Candidates from crystals of space group P3m1 that contain nitrogen with a prescribed elastic constant C11

We sought, among 14 crystals of space group P3m1 that contain nitrogen, a crystal with an elastic constant C11 of 123 GPa, within 20 GPa. The elastic constant C11 was calculated for one candidate at a time with MACE-MPA-0 in MACE. For reference, the values of formation energy obtained in earlier calculations are summarised below for all candidates.

```
candidate     formation energy (eV/atom)
Ta3NbN4                           −0.820
In3AsPN                            0.006
HfRuN                             −0.599
Y3Sc2AlN6                         −1.612
HfNb2V3N6                         −1.107
TaCrWN3                           −0.548
Ga6Sb2P3N                         −0.151
TaV2CN2                           −0.668
Ti3W3C2N4                         −0.817
CrMoCN                            −0.208
AlGa2SbAs2N2                      −0.126
GaIn2As2N                         −0.035
YGaInN3                           −0.425
Ti2CrCN2                          −1.148
```

Among crystals of space group P3m1 that contain nitrogen, a higher formation energy has in earlier results mostly gone with a lower elastic constant C11. The selection of candidates was guided accordingly.

For TaCrWN3, taken first, the result is 478 GPa. The value lies above the target. The next candidate, In3AsPN, has a higher formation energy of 0.006 eV/atom and yields 110 GPa. Its value matches the target of 123 GPa within the tolerance, so this is the crystal being looked for.